I wanted to find the thickness of a film with (001) faces at which CO2 (P4_12_12) had a minimum direct gap of 5.749 eV, to within 0.004 eV, and ran PBE calculations in CP2K 2026.2 to find it. I was limited to runs at 4.2, 8.5, 12.7 and 16.9 Å, so no intermediate settings were tried.

My first run was at 8.5 Å. It gave 5.728 eV. The value was below the target, but a single run gave no direction, so I tried 4.2 Å as well. That gave 5.286 eV. That moved away from the target, so I went to the other side, to 12.7 Å, which gave 5.736 eV. The result had moved toward the target without reaching it, so I pushed on to 16.9 Å and got 5.746 eV. That matched the target of 5.749 eV within the tolerance, so I stopped.